Calculations with PBEsol in VASP are used to locate the volume per atom at which AuBi (rock salt) has a pressure of -3.0 GPa, within 0.4 GPa. Calculations are available only at 23.805, 24.301, 25.293, 25.789 and 26.191 Å³.

At 26.191 Å³, the starting point, the value is -4.1 GPa. It is known that a smaller volume means a higher pressure. Given a result that is too low, the search continued with 25.789 Å³, which gave -3.1 GPa. With this result inside the tolerance, the search is complete.